Among 10 crystals of space group Immm, the workflow seeks one with a transverse speed of sound within 0.200 km/s of 2.852 km/s, calculating the transverse speed of sound with MACE-MPA-0 in MACE for one candidate at a time. The mean atomic mass is available for all candidates beforehand:

```
candidate   mean atomic mass (u)
MoB4                          28
TiSi2GeO8                     25
Fe3Pt2                       112
Ni4Rh                         68
MgZn3F8                       31
HfSi2GeO8                     36
SnPb2TeSe2                   136
Co4NiSi10                     38
Ti2TaRuO8                     42
In3Au                        135
```

In earlier results on crystals of space group Immm, mean atomic masses and transverse speeds of sound mostly move in opposite directions, a higher mean atomic mass going with a lower transverse speed of sound. The search relies on this.

Run 1: MoB4, giving 6.281 km/s. This is too high, so the next candidate has a higher mean atomic mass: Fe3Pt2, with 112 u. It gives 2.258 km/s. Next, with a lower mean atomic mass: Ni4Rh (68 u), giving 3.167 km/s. The search ended without a match. Based on the results so far and the search rule, the wanted crystal should have a mean atomic mass between 68 u and 112 u, but no untried candidate falls in that range. The closest result was that of Ni4Rh, at 3.167 km/s.